# Screening crystals of space group Cmcm by minimum direct gap

Which of 14 crystals of space group Cmcm has a minimum direct gap of 2.514 eV, within 0.200 eV? We calculate the minimum direct gap for one candidate at a time with HSE06@PBE in GPAW 26.7.0. The crystal structures had been relaxed with r2SCAN before these calculations.

The mean atomic mass of each candidate is already known and is listed below.

| candidate | mean atomic mass (u) |
|---|---|
| C | 12 |
| BaCdSO | 74 |
| InCl | 75 |
| NaBH4 | 6 |
| MgSO4 | 20 |
| RbHO | 34 |
| BaSrZr2O6 | 50 |
| BaMgSO | 52 |
| CaHf2O5 | 60 |
| BaZnSO | 63 |
| TlI | 166 |
| TlCdI3 | 139 |
| CsPbI3 | 144 |
| CsAuSe | 136 |

Among crystals of space group Cmcm, a higher mean atomic mass has mostly gone together with a smaller minimum direct gap in earlier results. This helps us decide which candidate to try.

For the first candidate, CsPbI3, the calculation gives 3.045 eV.

The value is too high. TlI has a higher mean atomic mass, namely 166 u, so it comes next, giving 2.628 eV.

So TlI is the crystal we were looking for, with 2.628 eV, found after two runs.